Which of 11 crystals of space group P1 has a formation energy of −0.746 eV/atom, within 0.060 eV/atom? The formation energy is calculated with PBE in CP2K 2026.2 for one candidate at a time.

The volume per atom of the candidates, as obtained in earlier calculations, is summarised in the following table.

| candidate | volume per atom (Å³) |
|---|---|
| Li2Al2SiGe3O12 | 10.850 |
| CdSiGeSnO7 | 13.007 |
| SiGeSO3 | 17.726 |
| Si3GeSeN4O | 13.382 |
| Bi6Sb2AsPCl2O8 | 19.742 |
| Zr3HfSe8 | 24.029 |
| HfW3Se8 | 20.549 |
| LuGaAg2O4 | 14.402 |
| Hf3WO8 | 11.294 |
| ZrHf3SiCN2 | 14.307 |
| Ti2SiGeN4O2 | 15.078 |

Among crystals of space group P1, a larger volume per atom mostly goes with a higher formation energy, according to earlier results. The search makes use of this.

Starting with LuGaAg2O4, the formation energy is found to be −1.678 eV/atom. Too low a value calls for a larger volume per atom, so Bi6Sb2AsPCl2O8 (19.742 Å³) follows. It gives −0.864 eV/atom. A linear estimate from the last two results puts the target near a volume per atom of 20.516 Å³. The nearest remaining candidate is HfW3Se8 (20.549 Å³), which yields −0.244 eV/atom. Taken together with the rule that guided the search, the results so far place the volume per atom of the wanted crystal between 19.742 Å³ and 20.549 Å³. None of the untried candidates has a volume per atom in that interval, so the search ends here after three runs. The closest result was that of Bi6Sb2AsPCl2O8, at −0.864 eV/atom.